The goal is the shear strain between [001] and [110] at which Zn2CdTe3 (I-4m2) has a mean nearest-neighbour distance of 2.672 Å, to within 0.001 Å. Each run uses Stillinger-Weber in LAMMPS 22 Jul 2025. Calculations can be done for 0, +1.5, +3 and +4.5 % and for no other setting.

The first setting tried is +4.5 %. It yields 2.663 Å.

The value from the first run is too low. That run used an extreme setting, so every remaining setting lies on one side. We try +3 % next and get 2.667 Å.

By a linear estimate, the target lies at about +1.1 %. The closest available setting is +1.5 %, and it gives 2.672 Å.

This is within the tolerance. The search ends.